Take BaAg2GeS4 (I-42m). Which isotropic strain gives it a minimum direct gap of 1.09 eV, to within 0.01 eV? We'll find out by running PBE in the unnamed plane-wave code. Runs are possible at -3, -2.25, -1.5, -0.75 and 0 %. That's the full list.

Start with -3 %. It comes out at 1.04 eV.

Too low at the extreme setting. So we can drop that end and look only the other way. -2.25 % is next. The result is 1.08 eV. That is inside the tolerance. We end the search after two runs.